# Selecting from crystals that contain molybdenum by transverse speed of sound

This search asks which of 10 crystals that contain molybdenum has a transverse speed of sound of 5.6 km/s, within 0.1 km/s. We calculate the transverse speed of sound with r2SCAN in the unnamed code, one candidate at a time.

The following table gives the known mean atomic mass for all candidates.

```
candidate  structure  mean atomic mass (u)
CrMoCN         P-6m2                 43.49
HfMoN2         P-6m2                 75.61
VMoC           I-4m2                 52.97
ZrMoN           P3m1                 67.06
TiMoN2         P-6m2                 42.96
WMo3            P2/m                117.92
TiNb2MoN4       P3m1                 48.21
WMoB            P3m1                 96.87
AgIrWMo         Pmm2                144.97
ZrMoN2         P-6m2                 53.80
```

Earlier results for crystals that contain molybdenum show that those with a higher mean atomic mass mostly have a lower transverse speed of sound. This guides the choice among the candidates.

1. For ZrMoN, the first candidate, the calculation yields 3.8 km/s.
2. Too low, so we choose CrMoCN, whose mean atomic mass is lower at 43.49 u. Its result is 5.6 km/s.

This crystal meets the target, and the search ends.